The aim is to find the biaxial strain in its plane at which ZnCd2Cl6 (single layer) has an ionisation energy of 8.05 eV, to within 0.01 eV. Runs are made with LDA in VASP 6.6.1. Possible runs are restricted to the settings 0, +1.2, +2.4 and +3.6 %.

The first run, at 0 %, gives 7.94 eV. Next run: +1.2 %, which gives 8.00 eV. It was chosen because the first run used a setting at one end of the range and gave too low a value, so all remaining candidates lie on one side. Drawing a straight line through the last two points puts the target near +2.2 %. We run at +2.4 %, the closest setting, and get 8.05 eV. The result falls within the tolerance. No further runs are needed.

All runs from this search are collected below in the order they were carried out.

| strain (%) | ionisation energy (eV) |
|---|---|
| 0 | 7.94 |
| 1.2 | 8.00 |
| 2.4 | 8.05 |